We are looking for a crystal with a maximum zone-centre phonon frequency without LO shift of 203.81 cm⁻¹, give or take 20.00 cm⁻¹, among 9 crystals that contain sodium. Each candidate is calculated in turn with MACE-MPA-0, using MACE 0.3.16.

From earlier work, the bulk modulus of each candidate is as follows.

| candidate | bulk modulus (GPa) |
|---|---|
| Na2TeO4 (Cmcm) | 34 |
| NaAuBrCl (R3m) | 23 |
| NaScTa2O6 (Fm-3m) | 207 |
| NaCdSi (P4/nmm) | 33 |
| NaLiFe4O6 (P-3m1) | 130 |
| NaLaNb2O6 (P4/mmm) | 186 |
| NaSn3 (Cu3Au type) | 42 |
| Na4ZnAsP (R3m) | 28 |
| NaAgS (I4/mmm) | 25 |

As a guide: in earlier results for crystals that contain sodium, a higher bulk modulus usually came with a higher maximum zone-centre phonon frequency without LO shift.

A first run on Na4ZnAsP returns a maximum zone-centre phonon frequency without LO shift of 380.14 cm⁻¹. That is too high, so a crystal with a lower bulk modulus is next: NaAuBrCl, whose bulk modulus is 23 GPa. It gives 213.58 cm⁻¹. That matches the target of 203.81 cm⁻¹. Search closed after two runs.